## Finding a crystal with a chosen linear thermal expansion coefficient at 300 K among crystals that contain lithium

Our goal is a crystal with a linear thermal expansion coefficient at 300 K of 20 ×10⁻⁶/K, within 1 ×10⁻⁶/K, chosen from 9 crystals that contain lithium. The calculations use PBEsol in VASP, and we run them for one candidate at a time.

The following table gives one value per candidate: its shear modulus, as found in earlier calculations.

| candidate | structure | shear modulus (GPa) |
|---|---|---|
| LiNbO3 | R3c | 67.2 |
| Li8SeS3 | Pm-3m | 31.7 |
| SrLiP | P6_3/mmc | 39.3 |
| NaLi2Co3O6 | C2/m | 90.9 |
| LiNbS2 | P6_3/mmc | 63.0 |
| Li2MgAg3 | P-3m1 | 17.4 |
| SrLi | CsCl type | 7.6 |
| Li2CuSb | P6_3/mmc | 31.5 |
| LiIn2Ir | Heusler | 43.6 |

Earlier results for crystals that contain lithium show that those with a higher shear modulus mostly have a smaller linear thermal expansion coefficient at 300 K. We can use this to guide our choice among the candidates.

First we take LiIn2Ir, for which the linear thermal expansion coefficient at 300 K is 13 ×10⁻⁶/K. Too low, so next comes Li2MgAg3 with a lower shear modulus of 17.4 GPa, giving 27 ×10⁻⁶/K. From a straight line through the two most recent results, we aim for a shear modulus of about 30.5 GPa. The nearest candidate left is Li2CuSb, at 31.5 GPa, and the calculation gives 16 ×10⁻⁶/K. Here the search stops without a result. If we follow the rule that guided it and look at the values gathered so far, the shear modulus we are after should be between 17.4 GPa and 31.5 GPa. No untried candidate sits inside those bounds. Of all the crystals we computed in three runs, Li2CuSb came closest, with a value of 16 ×10⁻⁶/K.